Matching a required transverse speed of sound within a set of crystals of space group Pmc2_1

From 11 crystals of space group Pmc2_1, a crystal is to be identified whose transverse speed of sound is 2.752 km/s, within 0.080 km/s. The transverse speed of sound is obtained one candidate at a time from MACE-MPA-0 calculations in MACE.

Earlier calculations provide the volume per atom for every candidate, as shown below.

```
candidate,volume per atom (Å³)
ZrNbO4,11.666
Pd2SiGe,15.522
NiPdSiGe,14.175
MgZnSnO4,11.910
CoIrSi2,13.020
MnRuP2,12.371
TaInSeS,23.084
FeMoB2,9.283
AlCdNO,13.074
Pt2SiGe,15.963
Ni2SiGe,12.867
```

Among crystals of space group Pmc2_1, the transverse speed of sound has in earlier results mostly fallen as the volume per atom rises, and the search is guided accordingly. The first crystal calculated is CoIrSi2, with a result of 2.963 km/s. The result lies above the target. The next choice is therefore AlCdNO, whose volume per atom of 13.074 Å³ is larger. Its result is 2.972 km/s. The result for AlCdNO moved away from the target, contrary to the rule of thumb. The volume per atom is therefore not all that determines the result. The search continues. To lower the result, the search moves to a larger volume per atom: Pd2SiGe, with 15.522 Å³, gives 2.436 km/s. The last two results suggest, by a linear estimate, a volume per atom of about 14.079 Å³. NiPdSiGe is closest among those left, at 14.175 Å³. It yields 2.725 km/s. The result matches the target of 2.752 km/s within the tolerance, so this crystal is the one looked for, found after four runs.